# Finding the biaxial strain in its plane that gives WS2 (single layer) a chosen mean nearest-neighbour distance

The mean nearest-neighbour distance of WS2 (single layer) is to be brought to 2.4213 Å, within 0.0008 Å, by choosing the biaxial strain in its plane. r2SCAN calculations in VASP 6.6.1 are used. Runs can be made at -0.75, 0, +0.75 and +1.5 % only.

The first run is made at 0 %. The result is 2.4102 Å. The result so far was too low. Since stretching a crystal usually moves its atoms apart, the next run used +0.75 %. It gave 2.4155 Å. By a linear estimate, the target lies at about +1.57 %. The run is made at +1.5 %, the nearest possible setting. It yields 2.4211 Å. The value is within the tolerance of the target, so the search stopped.